Which of the films with (11-20) faces has the wanted electron affinity

Of 10 films with (11-20) faces, I want the one whose electron affinity is 2.6 eV, within 0.1 eV. Calculations with HSEsol in VASP are done for one candidate at a time. Before these calculations, all structures were relaxed with PBEsol. The following table shows the band gap of the candidates, as obtained in earlier calculations.

<table>
<tr><th>candidate</th><th>crystal structure</th><th>film</th><th>band gap (eV)</th></tr>
<tr><td>In4AsP3(11-20)</td><td>–</td><td>10 Å, As at the surface</td><td>1.51</td></tr>
<tr><td>CdO(11-20)</td><td>wurtzite</td><td>9.1 Å</td><td>1.70</td></tr>
<tr><td>GaInSb2(11-20)</td><td>P3m1</td><td>6.7 Å</td><td>1.00</td></tr>
<tr><td>Al2CO(11-20)</td><td>P-6m2</td><td>6.9 Å</td><td>3.27</td></tr>
<tr><td>Si5Sn(11-20)</td><td>P3m1</td><td>4.0 Å, H-capped</td><td>2.74</td></tr>
<tr><td>Si3Sn(11-20)</td><td>R3m</td><td>8.1 Å, H-capped</td><td>1.72</td></tr>
<tr><td>Zn2TeSe(11-20)</td><td>P3m1</td><td>10.3 Å</td><td>2.55</td></tr>
<tr><td>Hg2SeS(11-20)</td><td>P3m1</td><td>4.3 Å</td><td>2.29</td></tr>
<tr><td>In3SbAsP(11-20)</td><td>P3m1</td><td>8.7 Å</td><td>1.51</td></tr>
<tr><td>GaInBP3(11-20)</td><td>P3m1</td><td>5.6 Å</td><td>0.58</td></tr>
</table>

Among films with (11-20) faces, the band gap and the electron affinity have mostly moved in opposite directions in earlier results: where the band gap is larger, the electron affinity is usually smaller. The search uses this as a guide.

1. In4AsP3(11-20) is calculated first and gives 4.0 eV.
2. The result is above the target. I turn to a crystal with a larger band gap, Si5Sn(11-20) (2.74 eV), which gives 2.8 eV.
3. Above target. The next choice is Al2CO(11-20), with a larger band gap of 3.27 eV, giving 2.6 eV.

With this, the crystal that meets the target of 2.6 eV is found, and the search ends.